The target is a minimum direct gap of 2.371 eV for SiGe (zinc blende), with a tolerance of 0.070 eV. The setting varied is the biaxial strain in the (110) plane. Each run uses HSEsol in VASP 6.6.1. All calculations start from structures that PBEsol had already relaxed. Calculations could be carried out at 0, +1.2, +2.4 and +3.6 % and at no other settings.

We begin at 0 %. The result is 2.576 eV. Since the first setting lies at one end of the range, a result that is too high leaves only one side open. The search moves to +1.2 %. This run gives 2.224 eV. Between 0 % and +1.2 % there is no further setting to try. The target of 2.371 eV falls between their results, yet neither is close enough. Of the two, +1.2 % comes closest with 2.224 eV. A straight line through both results crosses the target at roughly +0.7 %.